**Which biaxial strain in the (110) plane gives Ba2AgSb (Heusler) the wanted density**

Which biaxial strain in the (110) plane puts the density of Ba2AgSb (Heusler) at 6.07 g/cm³, allowing 0.01 g/cm³ either way? Runs with PBE+D3(BJ) in CP2K provide the answer. Runs were possible at a fixed set of values, namely -1, -0.5, 0, +0.5 and +1 %.

The search begins at +1 %, which gives 5.91 g/cm³.
The value stands too low at this point. Because stretching a crystal usually lowers its density, the right move is clear. The search goes to 0 %. There it finds 5.99 g/cm³.
By a linear estimate, the target lies near −1.00 %. The next run uses the closest setting, −1 %. It returns 6.07 g/cm³.
That counts as a match for 6.07 g/cm³. The search stops after three runs.

The table below lists every run described above, in the order in which it was made.

```json
[
  {"strain (%)": 1, "density (g/cm³)": 5.91},
  {"strain (%)": 0, "density (g/cm³)": 5.99},
  {"strain (%)": -1, "density (g/cm³)": 6.07}
]
```